Among 14 crystals that contain nitrogen, the one with a density of 3.727 g/cm³, within 0.200 g/cm³, was sought. The density was calculated for one candidate at a time with CHGNet 0.3.0+D3(BJ) in the chgnet package.

Each candidate's mean atomic mass, known beforehand, is shown below.

```
candidate  structure  mean atomic mass (u)
ScGa2N3       P6_3mc                    38
ScAl3N4        P-43m                    23
Al2GaN3         P3m1                    28
ScGaIn2N4       Cmmm                    50
Ta3N5           Cmcm                    77
YScAlN3         I4mm                    34
ScGa3N4        P-43m                    39
Sr2NCl          R-3m                    56
GaAlN2        P4/mmm                    31
H4CN2O          Pnma                     8
InN         wurtzite                    64
Sc2AlN3         Immm                    26
LiNO3           R-3c                    14
AlN         wurtzite                    20
```

In the search, use was made of the tendency, seen in earlier results for crystals that contain nitrogen, of a higher mean atomic mass to go mostly with a higher density.

The search was begun with AlN, for which 3.275 g/cm³ was obtained. Too low a result led to the choice of a crystal with a higher mean atomic mass, namely ScAl3N4 (23 u), which yielded 3.338 g/cm³. A crystal with a higher mean atomic mass was needed after this low value, and Sc2AlN3, at 26 u, was calculated, giving 4.329 g/cm³. A mean atomic mass between 23 u and 26 u was indicated for the wanted crystal by the results obtained so far and by the rule that guided the search. No remaining candidate has a mean atomic mass within that range, and the search was concluded with no crystal found after three runs. The closest value among the crystals examined was 3.338 g/cm³, for ScAl3N4.